### Picking one of the crystals of space group P-3m1 by its transverse speed of sound

We want to find, among 13 crystals of space group P-3m1, one whose transverse speed of sound is 2.50 km/s to within 0.10 km/s. Each candidate is calculated in turn with PET-OMat-S in UPET.

The table below collects the volume per atom for every candidate, taken from earlier calculations.

\begin{tabular}{lr}
\hline
candidate & volume per atom (Å³) \\
\hline
LiIrS2 & 16.102 \\
ZrW2N3 & 10.873 \\
NbMnBi2 & 23.918 \\
Zr2BC & 13.823 \\
Ti2NbVCr2N6 & 9.426 \\
SnPb2Se3 & 29.274 \\
NiPtSn2 & 19.121 \\
HfTi2C2N & 10.791 \\
HfTa2C3 & 11.610 \\
CoIr2Si6 & 14.715 \\
Co6Cu & 10.956 \\
Mg3Bi2 & 28.659 \\
NbAlWC & 14.176 \\
\hline
\end{tabular}

Among crystals of space group P-3m1, a larger volume per atom has mostly gone together with a lower transverse speed of sound in earlier results. We use this to choose the next candidate. The search begins with Ti2NbVCr2N6, at 4.49 km/s. That is too high, so a crystal with a larger volume per atom is next: NiPtSn2, whose volume per atom is 19.121 Å³. It gives 1.99 km/s. Fitting a straight line through the two most recent results gives a volume per atom of about 17.143 Å³, and the nearest remaining candidate, LiIrS2 at 16.102 Å³, yields 2.39 km/s. From a straight line through the previous two points, the target should correspond to a volume per atom near 15.272 Å³. CoIr2Si6, with 14.715 Å³, is the closest candidate left and comes out at 2.41 km/s. This is the crystal we were looking for, so the search ends here, after four runs.